Which of these 10 crystals of three elements has a Young's modulus of 77 GPa, within 4 GPa? I calculated the Young's modulus with PBE+D3 in SIESTA, one candidate at a time. Earlier calculations already give the formation energy for all candidates. Here they are:

```json
[
  {"candidate": "MgSnN2", "structure": "R3m", "formation energy (eV/atom)": -0.444},
  {"candidate": "In5AsP4", "structure": "I-4", "formation energy (eV/atom)": -0.242},
  {"candidate": "Ba3Se2S", "structure": "P-6m2", "formation energy (eV/atom)": -2.242},
  {"candidate": "CsRbF2", "structure": "P4/mmm", "formation energy (eV/atom)": -2.945},
  {"candidate": "Na6CdBr8", "structure": "Fm-3m", "formation energy (eV/atom)": -1.769},
  {"candidate": "Al3As2P", "structure": "Imm2", "formation energy (eV/atom)": -0.555},
  {"candidate": "Zn2TeSe", "structure": "P3m1", "formation energy (eV/atom)": -0.401},
  {"candidate": "B2PN", "structure": "Amm2", "formation energy (eV/atom)": -0.462},
  {"candidate": "Al2PN", "structure": "R3m", "formation energy (eV/atom)": -0.766},
  {"candidate": "GaInS2", "structure": "R3m", "formation energy (eV/atom)": -0.685}
]
```

I chose the next candidate using a trend from earlier results for crystals of three elements: where the formation energy is higher, the Young's modulus is mostly higher as well.

I began with GaInS2 and got 46 GPa. Since the result is below the target, I picked In5AsP4, with a higher formation energy of -0.242 eV/atom. Its result is 76 GPa. This crystal fits the target within the tolerance, and I stopped the search after two runs.